# Finding the share of K replaced by Rb that gives KF (rock salt) the longitudinal speed of sound we want

At what share of K replaced by Rb does the longitudinal speed of sound of KF (rock salt) reach 4.00 km/s, to within 0.06 km/s? In this example we answer that question with PBEsol calculations in Quantum ESPRESSO. We are limited to a fixed set of settings here, namely 0, 25, 50, 75 and 100 %, so no other values can be chosen.

Starting at 25 %, we obtain 4.33 km/s.

This is above the target. To see which way to move, we need a second run, so we try 50 % and get 3.99 km/s.

This is within the tolerance, so the search ends here.

For the record, interpolation between the runs puts exactly 4.00 km/s at about 49.3 %.